For Ba2TaFeO6 (P4/mmm), the volume per atom depends on the biaxial strain in the (001) plane. We look for the setting that gives 13.9 Å³, within 0.1 Å³, using PBE in GPAW. The available settings are limited to -3, -2, -1 and 0 %. Other settings cannot be computed.

A first calculation at -2 % gives 13.6 Å³. Here the result is too low. Since stretching a crystal usually gives it more volume, we can tell where to look rather than guess. The next run uses -1 %, and it yields 13.7 Å³. The direction was right and the step too short. A run further on, at 0 %, gives 13.9 Å³. That value is near enough to the target, so we stop after three runs.